Finding the strain along [010] under uniaxial stress that gives TaNbMo3 (Cm) a target uniaxial stress

The question is at which strain along [010] under uniaxial stress the uniaxial stress of TaNbMo3 (Cm) reaches 3.1 GPa, within 0.7 GPa. I answered it with PBEsol calculations in VASP. The choice is limited to -2, -1, +1 and +2 %, so any answer has to be one of those.

The run at +2 % is the starting point, and it yields 6.5 GPa.

The value so far is too high. Since more stretching needs more tensile stress, the next setting to try is +1 %, and that gives 3.3 GPa.

That meets the target within the tolerance, and the search ends here.